# AlGa (P4/mmm): setting the lattice parameter c by pressure

For AlGa (P4/mmm), the lattice parameter c depends on pressure. Which value gives 3.8928 Å, within 0.0070 Å? MACE-MPA-0 calculations in MACE decide. Each run must use one of the listed settings. These are 0, 2, 4, 6 and 8 GPa.

The search begins at 0 GPa, with a result of 4.0061 Å. Our value is too high. Because pressure usually shortens the lattice parameters, the search moves toward 2 GPa. That run gives 3.9639 Å. The linear estimate from the last two runs is 5.4 GPa. Nearest to that is 6 GPa, which gives 3.8884 Å. It meets the tolerance. In total the search took three runs.